## Computational search for a given shear modulus in crystals of three elements

PBEsol calculations in Quantum ESPRESSO are used to identify, among 10 crystals of three elements, a crystal whose shear modulus equals 124.7 GPa within 4.0 GPa. One candidate is calculated at a time. Below, the candidates are given with the mean nearest-neighbour distance known from earlier calculations.

| candidate | structure | mean nearest-neighbour distance (Å) |
|---|---|---|
| MgPdSb | half-Heusler | 2.713 |
| V2MoB6 | R-3m | 1.923 |
| KLaTe2 | R-3m | 3.282 |
| Sr4SeO3 | Pm-3m | 2.749 |
| Sr3PbSe4 | Pm-3m | 3.088 |
| CdHg4Te5 | I-4m2 | 2.824 |
| YCu2Pb | Heusler | 2.877 |
| TiPdGe | half-Heusler | 2.548 |
| K2MgI4 | I4/mmm | 3.027 |
| RbNbO3 | cubic perovskite | 2.178 |

Earlier results for crystals of three elements show that a larger mean nearest-neighbour distance mostly goes with a lower shear modulus, and this trend is used to guide the choice of candidates.

A value of 55.2 GPa is obtained for TiPdGe, the first candidate. The result lies below the target, and the next candidate is therefore RbNbO3, whose mean nearest-neighbour distance is smaller at 2.178 Å. A value of 123.5 GPa is obtained. The target of 124.7 GPa is thus met by this crystal, and no further candidates were examined.